We look for the pressure that brings the lattice parameter a of Li2O (antifluorite) to 4.580 Å. A deviation of 0.006 Å is allowed. The method is PET-OMAD-S, in UPET 0.3.1. We can run the calculation at 0, 2, 4 and 8 GPa only.

At 8 GPa, the first run gives 4.454 Å. The current value is too low. Physics tells us that pressure usually shortens the lattice parameters. This points to 2 GPa, which gives 4.543 Å. The last two runs give a straight line. It reaches the target at about −0.5 GPa. We run at 0 GPa, the nearest setting, and get 4.579 Å. This is within the tolerance of the target value. We stop here after three runs.

The runs are collected in the following table, in the order they were made.

| pressure (GPa) | a (Å) |
|---|---|
| 8 | 4.454 |
| 2 | 4.543 |
| 0 | 4.579 |